At what biaxial strain in the (0001) plane does AgHF2 (R-3m) reach a volume per atom of 13.909 Å³, within 0.010 Å³? To find out, I run calculations with rSCAN in VASP 6.6.1. The setup allows runs at -1, 0, +1 and +2 %, with no settings in between or beyond these.

At 0 % the result is 13.795 Å³. The value so far is too low. Since stretching a crystal usually gives it more volume, the next run moves to +2 %, which gives 13.944 Å³. The results at 0 % and +2 % bracket the target. A run at +1 %, between the two, gives 13.871 Å³. Between +1 % and +2 % the result passes the target of 13.909 Å³, but neither of these two neighbouring settings lands within the tolerance. The nearest result is 13.944 Å³, from +2 %. A straight-line estimate puts the target at about +1.5 %.